## Finding the biaxial strain in the (0001) plane at which NaAlO2 (R-3m) reaches a target band gap

We determine at what biaxial strain in the (0001) plane the band gap of NaAlO2 (R-3m) comes to 4.525 eV within a tolerance of 0.040 eV. The calculations are carried out with PBE in VASP. Runs are available at -2.4, -1.2, 0, +1.2 and +2.4 % and at no other setting.

We begin at 0 %, where the calculation yields 4.735 eV. The first value is above the target, and to learn which direction to take, we perform a second run at +2.4 %, where the result is 4.263 eV.

A linear estimate based on the two latest runs puts the target near +1.1 %. Running at +1.2 %, the nearest available setting, we obtain 4.500 eV. The result therefore agrees with the target of 4.525 eV within the tolerance, and no further runs are needed.